# Target change in volume per atom: a search among nickel-doped crystals

This workflow searches 12 nickel-doped crystals for a change in volume per atom of 0.656 %, accepting results within 0.050 %. Each candidate is calculated in turn with HISS in the unnamed plane-wave code. For reference, the table below lists the distance to the site's neighbours of every candidate, taken from earlier calculations.

```
candidate,crystal structure,defect,mean distance to neighbours (Å)
Cu3Au,Cu3Au type,"Ni-doped, cell of 32 atoms",2.58
Ti,hcp,"Ni-doped, cell of 36 atoms",2.84
TiAlCu2,Heusler,"Ni-doped, cell of 32 atoms",2.55
MgAl2O4,Cmcm,"Ni-doped, cell of 70 atoms",1.94
NbAl3,I4/mmm,"Ni-doped, cell of 36 atoms",2.77
In7Pd3,Im-3m,"Ni-doped, cell of 40 atoms",2.72
Cu3Sn,P6_3/mmc,"Ni-doped, cell of 24 atoms",2.69
AlPd,P2_13,"Ni-doped, cell of 32 atoms",2.73
Co3Si,P6_3/mmc,"Ni-doped, cell of 24 atoms",2.42
Al5Mo,R-3c,"Ni-doped, cell of 48 atoms",2.71
PdTe2,CdI2 type,"Ni-doped, cell of 27 atoms",2.58
Ti10Si3Ge3,P-62m,"Ni-doped, cell of 32 atoms",2.69
```

The search draws on a trend seen in earlier results for nickel-doped crystals, where a larger distance to the site's neighbours mostly comes with a smaller change in volume per atom.

The first candidate is Ni-doped NbAl3, with a calculated change in volume per atom of -0.445 %. The last result is short of the target, so the search moves to Ni-doped Co3Si, which has a smaller distance to the site's neighbours (2.42 Å). It returns 0.676 %. The value is close enough to 0.656 %, so this is the crystal required.